The task is to find the pressure at which the maximum zone-centre phonon frequency without LO shift of CdCO3 (R-3c) reaches 1408 cm⁻¹, within 3 cm⁻¹. PBEsol calculations in VASP 6.6.1 provide the answer. The setup permits calculations at 0, 3, 6 and 12 GPa and at no other settings.

Starting at 0 GPa, the result is 1389 cm⁻¹.

The first run takes the outermost setting and undershoots the target. With settings available on one side only, 3 GPa comes next and produces 1407 cm⁻¹.

This lies within the tolerance around the target of 1408 cm⁻¹, so the search stops after two runs.